# The volume per atom of AlCuO2 (R-3m) and the share of Al replaced by Y that delivers it

Calculations with MACE-MPA-0, run in MACE, are used to find the share of Al replaced by Y that brings the volume per atom of AlCuO2 (R-3m) to 13.68 Å³, allowing 0.30 Å³ either way. Only certain settings are open to the calculations here, namely 0, 33.3, 66.7 and 100 %.

We begin at 100 %, which yields 15.91 Å³. The search began at an extreme setting, and the result came out too high. That leaves settings on one side only. Trying 66.7 % next gives 13.68 Å³. The result is within the tolerance, so the search finishes after two runs.